Matching a target minimum direct gap within crystals of two elements

Candidates from 9 crystals of two elements are calculated one by one with rSCAN in GPAW until one has a minimum direct gap of 1.126 eV within 0.060 eV. Prior to these calculations, the structures were relaxed with r2SCAN+D3(BJ).

The known mean atomic mass of the candidates is as follows:

<table>
<tr><th>candidate</th><th>structure</th><th>mean atomic mass (u)</th></tr>
<tr><td>SiS2</td><td>P4_2/nmc</td><td>30.74</td></tr>
<tr><td>AsI3</td><td>P6_3</td><td>113.91</td></tr>
<tr><td>InSe</td><td>P6_3/mmc</td><td>96.90</td></tr>
<tr><td>SeI2</td><td>rutile</td><td>110.92</td></tr>
<tr><td>GaSe</td><td>R3m</td><td>74.35</td></tr>
<tr><td>Bi2Se3</td><td>R-3m</td><td>130.97</td></tr>
<tr><td>GaS</td><td>P6_3/mmc</td><td>50.89</td></tr>
<tr><td>TeI2</td><td>rutile</td><td>127.13</td></tr>
<tr><td>GaTe</td><td>P6_3/mmc</td><td>98.66</td></tr>
</table>

The choice uses the trend found earlier for crystals of two elements: a higher mean atomic mass mostly comes with a smaller minimum direct gap.

For the first candidate, Bi2Se3, the minimum direct gap is 0.587 eV. Since the result is too low, we turn to a lower mean atomic mass and take GaTe (98.66 u). It gives 1.119 eV. This result is within tolerance of the target, so this is the crystal sought.